The task is to find the thickness of a film with (11-20) faces at which the mean nearest-neighbour distance of ZrMoN2 (P-6m2) reaches 2.091 Å, within 0.004 Å. PET-MAD-S 1.6 calculations in UPET provide the answer. The available runs cover 4.5, 6, 7.5 and 8.9 Å and no settings in between.

We start at 4.5 Å and obtain 2.031 Å. The first run takes the outermost setting and undershoots the target. With settings available on one side only, 7.5 Å comes next and produces 2.111 Å. The results at 4.5 Å and 7.5 Å fall on either side of the target, so we run 6 Å in between and obtain 2.090 Å. The result lies within the tolerance, which ends the search after three runs.